**Searching crystals of space group Amm2 for a given net spin moment per atom**

Here 12 crystals of space group Amm2 are searched for a net spin moment per atom of 0.871 μB, within 0.050 μB. PBEsol runs in VASP take them one after another.

For each candidate, earlier calculations have already given the mean nearest-neighbour distance:

```
candidate      mean nearest-neighbour distance (Å)
Co3Pt2Re3                                   2.5680
MoPbSeO3                                    2.0856
FeCuBC                                      1.8358
Ta2VRu3Si3                                  2.4728
Co5AuSn2                                    2.5265
VWO5                                        1.8686
ZnCoCu4Pb2Se8                               2.3956
ReSnO5                                      1.8942
Eu2Rh4Si3As                                 2.5194
TaVS5                                       2.2851
MnFeCo3Pd3                                  2.5314
Co2Ni2Pd3Pt                                 2.5899
```

Among crystals of space group Amm2, those with a larger mean nearest-neighbour distance mostly have a larger net spin moment per atom, according to earlier results. The choice follows that.

Starting with MnFeCo3Pd3 gives 1.532 μB. Too high. A crystal with a smaller mean nearest-neighbour distance comes next: MoPbSeO3, at 2.0856 Å. It gives 0.025 μB. A straight line through the last two results puts the target at a mean nearest-neighbour distance of about 2.3359 Å. Closest among those left is TaVS5 (2.2851 Å), which gives 0.070 μB. The last result is below the target, so the search moves to a larger mean nearest-neighbour distance. Co5AuSn2, with 2.5265 Å, gives 0.581 μB. In total, four runs were made. Following the rule that guided the search, the results point to a mean nearest-neighbour distance between 2.5265 Å and 2.5314 Å. No untried candidate has a mean nearest-neighbour distance there. The closest one was Co5AuSn2, at 0.581 μB. This ends the search without a match.